**Search among crystals that contain tellurium for a crystal with a given mean nearest-neighbour distance**

Among 14 crystals that contain tellurium, we look for one with a mean nearest-neighbour distance of 2.6210 Å within 0.0200 Å, calculating candidates one at a time with r2SCAN in the unnamed plane-wave code. The table gives the known mean atomic mass of each candidate.

| candidate | structure | mean atomic mass (u) |
|---|---|---|
| MgSnPb2Te4 | P2/m | 133.48 |
| AlGa2Cd3Bi3Te3 | Cc | 126.12 |
| In2TeSe | P4/mmm | 109.05 |
| Al2Ag2TeSe3 | C2 | 79.28 |
| BaLiPrTeO6 | F-43m | 50.88 |
| Zn2TeSe | P3m1 | 84.33 |
| ScZn2Te3Cl | P-6m2 | 84.85 |
| LiAgB2Te4 | I-4 | 80.85 |
| MgZnCd4Te6 | Cm | 108.74 |
| MoTeS | R3m | 85.20 |
| Ga3Te4 | Fd-3m | 102.80 |
| ZnPb2TeSe2 | Immm | 127.55 |
| GaInTe2 | P4/mmm | 109.94 |
| ZnPbTe2 | P-4m2 | 131.94 |

For crystals that contain tellurium, earlier results indicate that the mean nearest-neighbour distance is mostly larger where the mean atomic mass is higher. This guides the choice. MgZnCd4Te6 comes first and gives 2.7675 Å. Since the result is too high, we turn to a lower mean atomic mass and take Ga3Te4 (102.80 u). It gives 2.7254 Å. From the last two results, a straight line suggests a mean atomic mass of about 88.07 u. MoTeS, with 85.20 u, is nearest among the rest and gives 2.5264 Å. The search ended with no match. The guiding rule and the results so far place the mean atomic mass of the wanted crystal between 85.20 u and 102.80 u. No untried candidate lies in this interval. Closest result: MoTeS, with 2.5264 Å.